# Tuning the minimum direct gap of Si3N4 (P31c) by pressure

Which pressure gives Si3N4 (P31c) a minimum direct gap of 4.850 eV, to within 0.008 eV? Calculations with GFN1-xTB in tblite 0.8.0 are used to find out. Consider only 0, 1.5, 3 and 6 GPa, since runs at any other setting are not possible here.

At 0 GPa, the calculation yields 4.816 eV.

The first value is too low, and it was obtained at an end of the range. Only one direction is left. Setting 1.5 GPa gives 4.854 eV. This lies within the tolerance, and the search ends.